We look for the strain along [0001] under uniaxial stress that brings the density of YScInN3 (P3m1) to 6.39 g/cm³, within 0.01 g/cm³, calculating each setting with PBEsol in VASP 6.6.1. Only the settings -3, -2, -1 and 0 % are available, so the search is limited to these values.

The search opens with a run at 0 %, which gives 6.35 g/cm³.

Our value is too low, and stretching a crystal usually lowers its density. The search therefore moves to −2 %, where we get 6.43 g/cm³.

The linear estimate from the last two runs puts the target near −1.0 %. We run at −1 %, the closest setting available, and get 6.39 g/cm³.

That is within the tolerance, and the search ends after three runs.